**Target in-plane stress of SiC (wurtzite) and the corresponding biaxial strain in the (0001) plane**

We require the biaxial strain in the (0001) plane that brings the in-plane stress of SiC (wurtzite) to 4.707 GPa (tolerance 0.600 GPa). Runs were made with LAMMPS at the Tersoff level. Runs are limited to -1, -0.5, +0.5 and +1 %, and no intermediate settings are available.

At +1 % the result is 5.735 GPa.
Because more stretching needs more tensile stress, a value that is too high points towards −0.5 %. That setting is run next and yields −3.025 GPa.
With the target bracketed by −0.5 % and +1 %, the next run was made at +0.5 %: 2.929 GPa.
No available setting is acceptable. The results for +0.5 % and +1 %, adjacent in the range, lie either side of the target of 4.707 GPa but both outside tolerance. +1 % gives the nearer value, 5.735 GPa, and linear interpolation suggests about +0.82 %.